Among 8 crystals of two elements, a crystal with a maximum zone-centre phonon frequency without LO shift of 188.0 cm⁻¹ within 8.0 cm⁻¹ is sought. The candidates are calculated one after another with HSE06 in the unnamed code. As a starting point, the bulk modulus of each candidate, as determined in earlier calculations, is shown below.

<table>
<tr><th>candidate</th><th>structure</th><th>bulk modulus (GPa)</th></tr>
<tr><td>PtAs</td><td>NiAs type</td><td>153.0</td></tr>
<tr><td>WMo</td><td>CsCl type</td><td>310.5</td></tr>
<tr><td>ThBi</td><td>NiAs type</td><td>72.2</td></tr>
<tr><td>RhSn2</td><td>fluorite</td><td>117.8</td></tr>
<tr><td>Cu2C</td><td>antifluorite</td><td>180.3</td></tr>
<tr><td>NbMo</td><td>CsCl type</td><td>234.7</td></tr>
<tr><td>PdSn2</td><td>fluorite</td><td>90.6</td></tr>
<tr><td>Al2Co</td><td>antifluorite</td><td>128.6</td></tr>
</table>

Among crystals of two elements, a higher bulk modulus has been found in earlier results to go mostly with a higher maximum zone-centre phonon frequency without LO shift, and the selection was guided accordingly.

Calculation of Cu2C as the first candidate yields 345.0 cm⁻¹. To lower the result, a crystal with a lower bulk modulus is selected: ThBi (72.2 GPa). Its calculation yields 123.5 cm⁻¹. A straight line through the last two results places the target at a bulk modulus of about 103.7 GPa. Of the remaining candidates, PdSn2 comes nearest (90.6 GPa) and gives 140.8 cm⁻¹. From a straight line through the last two points, the target is expected near a bulk modulus of 140.8 GPa. Among those remaining, PtAs (153.0 GPa) is nearest, and its calculation gives 183.1 cm⁻¹. This crystal is therefore the one that was sought, and the search was concluded after four runs.